Target: a mean nearest-neighbour distance of 2.7188 Å ± 0.0100 Å for GeSn3Se4S4 (single layer). Runs with LDA in CP2K 2026.2 vary the share of S replaced by Te until the target is met. Runs are possible only at 0, 25, 50, 75 and 100 %.

A run at 50 % opens the search with 2.5928 Å. That is too low. One run does not show which way to go, so a second run follows at 75 %. It gives 2.6421 Å. The last step went the right way but not far enough, so the next run goes on to 100 %. It gives 2.7174 Å. The value falls within the tolerance. No further run is needed.